### Band gap of KCl (rock salt) as a function of pressure

The pressure is sought at which the band gap of KCl (rock salt) comes to 6.788 eV, to within 0.050 eV. Runs use HSE06 with PySCF. Structures used here come from an earlier relaxation with r2SCAN. The entries for this crystal cover 0, 2, 4 and 8 GPa and no other settings.

First run: 4 GPa, giving 7.034 eV. The value is above the target. With one point the direction is unknown, so the next run is at 8 GPa, giving 7.442 eV. The last two results, joined by a straight line, point to about 1.6 GPa. At 2 GPa, the nearest setting, the result is 6.779 eV. With this run the target of 6.788 eV is reached within the tolerance, after three runs in all.

The table that follows lists each run described above, in order.

```
pressure (GPa)  band gap (eV)
4                       7.034
8                       7.442
2                       6.779
```